The question is which strain along [111] under uniaxial stress brings the volume per atom of CsPbBr3 (cubic perovskite) to 41.793 Å³, within 0.010 Å³. Calculations with r2SCAN in GPAW 26.7.0 answer it. The available settings are -1.6, -0.8, 0, +0.8 and +1.6 %. No others can be run.

Run one is at 0 %. It gives 41.934 Å³. So far the result is too high. Since stretching a crystal usually gives it more volume, the next setting is -1.6 %. It gave 41.791 Å³. The value falls inside the tolerance. The search took two runs in all. Exactly 41.793 Å³ corresponds to about -1.578 %, by interpolation between runs.